## Control of the mean nearest-neighbour distance of HfTaTe4 (single layer) by the biaxial strain in its plane

For HfTaTe4 (single layer), the biaxial strain in its plane is sought at which the mean nearest-neighbour distance comes to 2.849 Å within 0.001 Å. The runs use PBE in VASP. Calculations are available only at the following settings: 0, +1, +2 and +3 %.

The run at +3 % comes first and gives 2.856 Å.

It is known that stretching a crystal usually moves its atoms apart. As the value is too high, the search moves to +1 % and obtains 2.844 Å.

Drawing a straight line through the last two results puts the target near +1.8 %. At +2 %, the nearest setting, the value is 2.850 Å.

The value falls inside the tolerance around the target, 2.849 Å, and the search ends.